We search for the biaxial strain in the (0001) plane at which the elastic constant C12 of GaBAs2 (R3m) reaches 54.66 GPa within 0.60 GPa, using PBEsol calculations in Quantum ESPRESSO. The available settings are limited to -2.25, -1.5, -0.75 and 0 %.

Our starting point is -2.25 %, with a result of 56.80 GPa. The result at the extreme setting exceeds the target, which leaves settings on a single side. Of these, -1.5 % is the next to run, and it returns 54.53 GPa. This lies within the tolerance of the target, and the search ends here. By interpolation, the value would equal 54.66 GPa at approximately -1.543 %.